Picking a crystal by its substitution energy: a look at gold-doped crystals

Among 10 gold-doped crystals, we calculate the substitution energy of one candidate at a time with PET-OMAD-S in UPET, looking for one within 0.1 eV of 2.5 eV.

Previous calculations provide a starting point: the change in volume per atom of each candidate, shown here.

\begin{tabular}{lrrr}
\hline
candidate & crystal structure & defect & change in volume (\%) \\
\hline
LiSb & P4/mmm & Au-doped, cell of 32 atoms & 0.271 \\
ZnS & R3m & Au-doped, cell of 30 atoms & 0.916 \\
Ti2Ag & I4/mmm & Au-doped, cell of 27 atoms & -0.175 \\
Mg2HgTe2Se & I-4m2 & Au-doped, cell of 30 atoms & -1.056 \\
Na3In2Ag & Fd-3m & Au-doped, cell of 24 atoms & -0.577 \\
LiMgHgPd & F-43m & Au-doped, cell of 32 atoms & -0.642 \\
CuOsO3 & R-3c & Au-doped, cell of 40 atoms & 1.489 \\
ZnTe & wurtzite & Au-doped, cell of 36 atoms & 0.370 \\
Al2Cu & P-3m1 & Au-doped, +2\% biaxial strain in the (0001) plane, cell of 27 atoms & 0.855 \\
PdPt & R-3m & Au-doped, cell of 32 atoms & 0.406 \\
\hline
\end{tabular}

Among gold-doped crystals, a larger change in volume per atom has mostly gone together with a higher substitution energy in earlier results. That helps decide which candidate to try.

Au-doped Ti2Ag goes first, and its substitution energy comes out at -0.9 eV. Since the value falls short, we look for a larger change in volume per atom and choose Au-doped CuOsO3, with 1.489 %. Its result is 2.6 eV. That settles it: this crystal is the one we were after.